## Worked exercise: screening crystals that contain germanium for a given transverse speed of sound

We searched among 11 crystals that contain germanium for one with a transverse speed of sound of 2.96 km/s, within 0.07 km/s, calculating the transverse speed of sound of one candidate at a time with PET-OMAD-S in UPET 0.3.1. From earlier calculations, the volume per atom was available for all candidates, as shown here.

```
candidate              volume per atom (Å³)
Cu3AgGe2S6 (P1)                      18.784
Pd2SiGe (Pmn2_1)                     15.155
PdRuGe2 (Pmc2_1)                     15.030
GeSn4C3 (Amm2)                       18.713
SiGePbN4 (I2_12_12_1)                12.425
Cd2SiGeP4 (I-4)                      21.513
CaNi2Ge2 (I4/mmm)                    16.063
Si2Ge2C (Cm)                         16.541
GeSn2Te2Se (P3m1)                    27.765
ZrGeO4 (Cmmm)                        11.098
ZnCu2GeSe4 (I-42m)                   21.380
```

The choice was guided by earlier results for crystals that contain germanium: among them, a larger volume per atom mostly came with a lower transverse speed of sound. The search started with Cu3AgGe2S6. Its transverse speed of sound was 2.28 km/s. Since the value was below the target, the search moved to a smaller volume per atom with PdRuGe2, at 15.030 Å³, which gave 2.80 km/s. The value lay below the target, so the search moved to a smaller volume per atom. For SiGePbN4, with 12.425 Å³, the calculation gave 2.96 km/s. The value was close enough to 2.96 km/s, and the search stopped with this crystal.